Take 13 crystals of space group P1. We're looking for a band gap of 3.53 eV, to within 0.09 eV. We compute one candidate at a time, with r2SCAN in GPAW. For each candidate we already know the mean atomic mass. Here it is:

| candidate | mean atomic mass (u) |
|---|---|
| Rb3KSn2I12 | 114 |
| Mg3Zn2Cd5Se4S6 | 64 |
| Al2In4B2Sb3As5 | 80 |
| Zn2CdSe2S | 72 |
| MgAg2HgAs2S6 | 65 |
| Mg2Cd2HgTe2Se3 | 97 |
| ZnCu2GeTeSe3 | 79 |
| Cd12TeSeS10 | 78 |
| Ta3VO10 | 54 |
| Si3Ge2SnPb2C4 | 68 |
| AlInCu2SeS3 | 56 |
| Hf3Si6Ge3N16 | 41 |
| AlGa5Sb2As4 | 77 |

We look at earlier results for crystals of space group P1. Those with a higher mean atomic mass mostly show a smaller band gap. So we choose with that in mind.

Start with Cd12TeSeS10. It comes out at 1.20 eV. The value is too low, so we move to a lower mean atomic mass. We take Ta3VO10 (54 u) and get 2.31 eV. Too low. So next we want a lower mean atomic mass. That's Hf3Si6Ge3N16, at 41 u. It gives 3.48 eV. That matches 3.53 eV. This is the one. It took three runs.